Tuning the density of Cd3Se2S (Cmc2_1) by share of Cd replaced by Mg

The question addressed is which share of Cd replaced by Mg brings the density of Cd3Se2S (Cmc2_1) to 5.3 g/cm³, within 0.1 g/cm³. Answers are obtained from r2SCAN calculations carried out in VASP. Calculations are available only at the following settings: 0, 33.3, 66.7, 83.3 and 100 %.

The search begins at 66.7 %, where the result is 3.8 g/cm³. The result lies below the target. To establish which way to proceed, the calculation is repeated at 83.3 %, with the result 3.3 g/cm³.

As the value moved away from the target, the setting is changed in the opposite direction, to 0 %. This yields 5.3 g/cm³. This agrees with the target of 5.3 g/cm³ within the tolerance, and the search ends after three runs.